### Finding the pressure that gives HfSnSe4 (P-4m2) a chosen density

Here the pressure serves as the setting to be tuned. The goal is a density of 6.75 g/cm³ for HfSnSe4 (P-4m2), within 0.01 g/cm³, as calculated with PBE in CP2K. The available runs cover the settings 0, 0.5, 1, 1.5 and 2 GPa. No other setting can be run.

The first run, at 0 GPa, gives 6.58 g/cm³. The value obtained so far was too low. It is known that pressure raises the density. The next run therefore used 1 GPa, on the side this points to. It gave 6.70 g/cm³. The last two runs suggest, by a linear estimate, a setting of about 1.42 GPa. The closest available one is 1.5 GPa. It gives 6.75 g/cm³. This result lies within the tolerance, so the search ends here.

The table that follows records each run in the sequence in which it was performed.

```
pressure (GPa)  density (g/cm³)
0                          6.58
1                          6.70
1.5                        6.75
```